The question here is which of 9 crystals of two elements has a density of states near the Fermi level of 0.37 states/eV per atom, within 0.01 states/eV per atom. The density of states near the Fermi level is calculated one candidate at a time with TASK in VASP 6.6.1. The crystal structures used here had been relaxed beforehand with PBEsol. Each candidate's mean atomic mass, which is known beforehand, is given below.

| candidate | mean atomic mass (u) |
|---|---|
| ZnTe (rock salt) | 96.5 |
| CrMo (Cmmm) | 74.0 |
| HgTe (NiAs type) | 164.1 |
| GaTe (rock salt) | 98.7 |
| Mn3P4 (Immm) | 41.2 |
| AlTe (rock salt) | 77.3 |
| FeTe (rock salt) | 91.7 |
| HgTe (rock salt) | 164.1 |
| Co3P4 (Immm) | 43.0 |

Among crystals of two elements, a higher mean atomic mass has mostly gone together with a lower density of states near the Fermi level in earlier results. The search uses this as a guide.

A first calculation, for AlTe, yields 0.40 states/eV per atom. Since the value is too high, the next candidate is ZnTe, with a higher mean atomic mass of 96.5 u. Its result is 0.37 states/eV per atom. It matches the target of 0.37 states/eV per atom within the tolerance, and the search stops after two runs.